**Finding the biaxial strain in the (001) plane that gives TiTaN2 (P4/mmm) a chosen density**

This search looks for the biaxial strain in the (001) plane at which the density of TiTaN2 (P4/mmm) equals 10.716 g/cm³, to within 0.030 g/cm³. All runs are done with PBEsol in VASP. Runs can only be done at 0, +1, +2 and +3 %.

Starting at +2 %, the calculation gives 10.366 g/cm³.

The current result is too low, and stretching a crystal usually lowers its density. The search therefore continues with 0 %, which gives 10.712 g/cm³. That lies within the tolerance around the target of 10.716 g/cm³. The search stops here.